Screening crystals that contain gallium for a target band gap

This search goes through 14 crystals that contain gallium to find one with a band gap of 1.40 eV within 0.10 eV. The calculations use RPBE in SIESTA, one crystal at a time. These calculations start from structures that had previously been relaxed with PBE. Known values of the mean atomic mass for the candidates are collected in this table.

```
candidate      structure  mean atomic mass (u)
Zr3Ga2            P4/mbm                 82.62
Al2GaInO6             Cm                 33.45
AlGaPN              P3m1                 35.42
LaGa2BiO6         P4/mmm                 58.33
AlGaS3              C2/m                 38.58
Sc3GaO6               R3                 30.06
NaGaSeS             P3m1                 50.94
Ga5AsP4              R3m                 54.74
Al3Ga2BN6           P3m1                 26.27
Ga2B2PN3              Cm                 29.26
NaLi2Ga3Se3S3       P31m                 48.26
Ga5SbP4              R3m                 59.43
Al2Ga2AsP2N           Cm                 43.04
Ga2Fe3Co3Ni2        P4mm                 60.12
```

In earlier results for crystals that contain gallium, crystals with a higher mean atomic mass were mostly found to have a smaller band gap. This is taken into account when selecting the next candidate. The first candidate is Al3Ga2BN6, and its band gap comes out as 3.00 eV. The result lies above the target. We therefore move to a higher mean atomic mass and calculate NaLi2Ga3Se3S3 (48.26 u), which yields 1.05 eV. From a linear estimate through the last two results, the target lies near a mean atomic mass of 44.31 u. The closest remaining candidate is Al2Ga2AsP2N, at 43.04 u, which gives 1.04 eV. Contrary to the rule of thumb, Al2Ga2AsP2N lies further from the target than before. So the mean atomic mass does not decide alone, and we go on. Since the value is too low, the next candidate is AlGaS3, with a lower mean atomic mass of 38.58 u. Its result is 1.37 eV. This crystal is the one sought, and the search ends with four runs in total.